Here the thickness of a film with (100) faces is varied until the calculated mean nearest-neighbour distance of RuSb2 (Pnnm) lies within 0.0030 Å of 2.5491 Å. All runs use PET-OMAD-S in UPET 0.3.1. The available settings are 6, 9, 12 and 15 Å, and runs at any other setting are not possible.

A first calculation at 12 Å yields 2.5659 Å. The value lies above the target. Since one run alone does not reveal the direction, a second run is made at 6 Å, which gives 2.5188 Å. The results at 6 Å and 12 Å lie on opposite sides of the target. The run at 9 Å, placed between them, returns 2.5499 Å. This result lies within the tolerance around the target of 2.5491 Å, so the search stops here after three runs.

The following table gathers the runs from the preceding steps, kept in the order in which they were made.

```
thickness (Å)  mean nearest-neighbour distance (Å)
12                                          2.5659
6                                           2.5188
9                                           2.5499
```